Here we look for a crystal with a band gap of 0.389 eV, within 0.030 eV, among 11 crystals of space group P3m1. One candidate at a time is calculated with PBEsol using GPAW 26.7.0. The table below collects the formation energy for all candidates, known from earlier calculations.

\begin{tabular}{lr}
\hline
candidate & formation energy (eV/atom) \\
\hline
LaScO3 & -3.3937 \\
Cd4Hg2SeS5 & -0.4841 \\
Zn6Te3Se2S & -0.5163 \\
Ge2Sn5C3 & 0.6328 \\
La2AsN & -1.0026 \\
HfTiNbN3 & -1.6586 \\
Si3Sn2Pb3 & 0.3040 \\
Hf2Cd3SnO9 & -1.9394 \\
Cd4Hg2Se3S3 & -0.4699 \\
PdTeSe & -0.3581 \\
Zn2SnS3 & -0.5736 \\
\hline
\end{tabular}

Since earlier results for crystals of space group P3m1 show that a higher formation energy mostly comes with a smaller band gap, the formation energy gives us a hint about where to look. Starting with Si3Sn2Pb3, the calculation yields 0.000 eV. That falls short, so the next candidate is PdTeSe, with a lower formation energy of -0.3581 eV/atom. Its result is 0.000 eV. This is too low, so a crystal with a lower formation energy is taken next: La2AsN, with -1.0026 eV/atom. It gives 0.737 eV. A straight line through the last two results puts the target at a formation energy of about -0.6983 eV/atom. Among the crystals left, Zn2SnS3 comes nearest (-0.5736 eV/atom), and it gives 0.377 eV. This crystal matches the target, which ends the search after four runs.